Which of these 10 crystals of space group R3m reaches an effective hole mass of 1.4 mₑ? A miss of up to 0.1 mₑ is allowed. We compute the effective hole mass of one candidate after another, using PBEsol in VASP 6.6.1.

Below is the minimum direct gap for each candidate. These values come from earlier calculations.

\begin{tabular}{lr}
\hline
candidate & minimum direct gap (eV) \\
\hline
Zn4CdSe3S2 & 1.19 \\
BaSrTi2O6 & 2.07 \\
Al2Ga2SbAs3 & 0.30 \\
YAgTeS & 1.56 \\
Al6GaN7 & 3.22 \\
Sc2B3N5 & 2.05 \\
AlGa3SbP3 & 0.43 \\
ZnSiCS & 1.94 \\
CdSnTe2 & 1.12 \\
NaAsCO & 3.01 \\
\hline
\end{tabular}

For crystals of space group R3m, earlier results link minimum direct gap and effective hole mass. Where the minimum direct gap is larger, the effective hole mass is mostly larger too. That steers the search.

Start with Sc2B3N5. The calculated effective hole mass is 0.8 mₑ. A larger minimum direct gap should bring the value up. So we try NaAsCO, at 3.01 eV. The result is 1.4 mₑ. That is the crystal we wanted. It took two runs.